**Selecting from crystals of space group C2 for a required mean nearest-neighbour distance**

This section describes a search over 12 crystals of space group C2. The target is a mean nearest-neighbour distance of 1.605 Å, with a tolerance of 0.040 Å, and each mean nearest-neighbour distance is computed with LDA in CP2K 2026.2, one candidate at a time.

The mean atomic mass is known beforehand for all candidates and is given in the following table.

```
candidate	mean atomic mass (u)
AlGa2In3Sb4P2	88
MgZn2CdO4	41
Cd2SeS	84
Si3Ge3N8	30
Si2CO6	18
SiO2	20
Al3Ga2Sb5	83
AlGa2SbAs2	73
CaMg5N4	22
YScSi2O7	27
Al3Ga2P5	38
Al3Ga2As5	60
```

Earlier results suggest a useful rule for crystals of space group C2: those with a higher mean atomic mass mostly have a larger mean nearest-neighbour distance. The search followed this rule.

1. For Si2CO6, the first candidate, the calculated mean nearest-neighbour distance is 1.478 Å.
2. The last result falls short, so we go to YScSi2O7, where the mean atomic mass is higher (27 u). The calculation gives 1.712 Å.
3. The next candidate is chosen with a straight line through the last two results, which meets the target at a mean atomic mass of about 23 u. This is closest to CaMg5N4 (22 u), which gives 2.106 Å.
4. With CaMg5N4 the value went the wrong way, contrary to the rule of thumb. This shows that the mean atomic mass alone does not decide the result, and the search goes on. To bring the value down, we take SiO2, which has a lower mean atomic mass (20 u). This gives 1.609 Å.

With 1.609 Å, SiO2 is within tolerance, so it is the answer. In total we needed four runs.